Screening of films that contain magnesium for a target value of density of states near the Fermi level

For 11 films that contain magnesium, the task is to find one whose density of states near the Fermi level equals 0.6 states/eV per atom within 0.1 states/eV per atom, by calculating the density of states near the Fermi level of single candidates in GPAW 26.7.0 with PBEsol. The mean nearest-neighbour distance of each candidate is known from earlier calculations and is listed below.

```
candidate          crystal structure                    film  mean nearest-neighbour distance (Å)
Ba2Mg(101)                    I4/mcm                  14.0 Å                               3.6118
Mg2Al10Cd3(100)                    –  7 Å, Mg at the surface                               2.7958
MgCuBi(110)             half-Heusler                   9.0 Å                               2.6709
MgTi(110)                  CsCl type                   9.4 Å                               2.7550
Mg2CuAu(110)                       –  9 Å, Cu at the surface                               2.6963
LiMgPdSn(110)                  F-43m                   9.1 Å                               2.7110
Mg2Zr9Cd(111)                      –  8 Å, Mg at the surface                               3.0306
MgAl2Cu(001)                    Cmcm                  14.2 Å                               2.5289
Ca2MgCdSi2(11-20)                  –  9 Å, Cd at the surface                               2.7976
MgZn2(001)                      C2/c                   9.7 Å                               2.7232
MgCuAs(001)                   P4/nmm                  12.5 Å                               2.5981
```

The choice of candidates is guided by earlier results for films that contain magnesium, in which a larger mean nearest-neighbour distance mostly goes with a higher density of states near the Fermi level.

The search begins with Mg2Zr9Cd(111), giving 1.6 states/eV per atom. To bring the value down, the search moved to a smaller mean nearest-neighbour distance: MgAl2Cu(001), with 2.5289 Å, gave 0.4 states/eV per atom. Joining the last two results by a straight line, the target corresponds to a mean nearest-neighbour distance of approximately 2.6125 Å. The calculation for MgCuAs(001), the nearest remaining candidate at 2.5981 Å, gave 0.1 states/eV per atom. Against the expected trend, MgCuAs(001) moved the value further from the target. Factors other than the mean nearest-neighbour distance therefore play a part, and the search goes on. To bring the value up, the next pick had a larger mean nearest-neighbour distance. It was Ca2MgCdSi2(11-20), whose mean nearest-neighbour distance was 2.7976 Å, and the result was 0.6 states/eV per atom. The target of 0.6 states/eV per atom is thereby met within the tolerance, and this crystal is identified as the one sought.